Target: lattice parameter c of Li2HfF6 (P-31m) at 4.55 Å ± 0.01 Å. Variable: pressure. Method HISS+SOC, program unnamed. Runs are available only at 0, 3, 6 and 9 GPa.

Initial setting 9 GPa, result 4.52 Å. 3 GPa was chosen next because pressure usually shortens the lattice parameters and the value so far is too low. It gives 4.59 Å. Estimate by straight line: 6.4 GPa. Next run at 6 GPa: 4.55 Å. This is within the tolerance around the target of 4.55 Å, so the search ends here after three runs.

Run list, in order of execution:

| pressure (GPa) | c (Å) |
|---|---|
| 9 | 4.52 |
| 3 | 4.59 |
| 6 | 4.55 |